At which biaxial strain in the (0001) plane does Si3H (P-3m1) attain a minimum direct gap of 1.339 eV within 0.030 eV? I address this question with PBE in ABINIT 10.8.3. For the crystal structures, I relied on a prior relaxation performed with rev-vdW-DF2. Calculations were feasible at -2, -1, 0, +1 and +2 % and at no other setting.

I begin at +2 %, where I find 1.034 eV.

I began at an extreme of the setting range and obtained a value below the target. That left settings on one side only, and I continued with 0 %, which yielded 1.341 eV.

This is close enough to 1.339 eV to meet the tolerance, and I stopped there.

I estimate by interpolation between the runs that 1.339 eV exactly is reached at about +0.01 %.